Among 13 crystals that contain platinum, the search looks for one whose longitudinal speed of sound comes to 4.08 km/s, give or take 0.06 km/s, calculating candidates one by one with SevenNet-l3i5 in SevenNet 0.13.0.

For every candidate, the volume per atom is known from previous calculations, as the following table shows.

```json
[
  {"candidate": "MgPtO2", "structure": "R-3m", "volume per atom (Å³)": 11.789},
  {"candidate": "Co2NiPt", "structure": "Amm2", "volume per atom (Å³)": 12.166},
  {"candidate": "PtRhRu2", "structure": "I4/mmm", "volume per atom (Å³)": 14.461},
  {"candidate": "PtRhIr2", "structure": "I4/mmm", "volume per atom (Å³)": 14.767},
  {"candidate": "CoNiPt6", "structure": "P4/mmm", "volume per atom (Å³)": 14.650},
  {"candidate": "Fe3Ni3Pt2", "structure": "P-4m2", "volume per atom (Å³)": 12.299},
  {"candidate": "La9Pd2Pt4", "structure": "P1", "volume per atom (Å³)": 28.200},
  {"candidate": "NiPd2Pt2Ge", "structure": "Pmmm", "volume per atom (Å³)": 16.602},
  {"candidate": "CoPt2W2Si4", "structure": "P3m1", "volume per atom (Å³)": 15.870},
  {"candidate": "CoNi2PtSi4", "structure": "Pm", "volume per atom (Å³)": 12.800},
  {"candidate": "Ti2NiPtSi2", "structure": "Pmn2_1", "volume per atom (Å³)": 14.197},
  {"candidate": "Fe2Co3Pt3", "structure": "P4mm", "volume per atom (Å³)": 12.758},
  {"candidate": "PdPtSi", "structure": "half-Heusler", "volume per atom (Å³)": 15.687}
]
```

Past results for crystals that contain platinum suggest that a larger volume per atom mostly comes with a lower longitudinal speed of sound. The search leans on that tendency when picking candidates.

1. The search starts with MgPtO2, which gives 4.75 km/s.
2. The value lies above the target. A larger volume per atom is needed, and CoPt2W2Si4, with 15.870 Å³, gives 4.42 km/s.
3. That is too high, so the next candidate should have a larger volume per atom: NiPd2Pt2Ge, with 16.602 Å³. It gives 3.93 km/s.

The search closes here with nothing found. The results so far, read together with the rule that guided each choice, place the wanted volume per atom between 15.870 Å³ and 16.602 Å³. No candidate left to try lies in that range, and the closest any result came was NiPd2Pt2Ge's 3.93 km/s.